We sought the share of Te replaced by As at which the lattice parameter a of ZnCdTe2 (P3m1) reaches 4.39 Å to within 0.01 Å, using PBEsol calculations in CP2K. Runs are available at 0, 5.56, 12.5 and 25 % and at no other settings.

The search started at 25 %, where the value obtained was 4.30 Å. The result at the limiting setting was too low, which left a single direction open for the search. The value obtained with 12.5 % was 4.39 Å. With this value inside the tolerance, the search was concluded.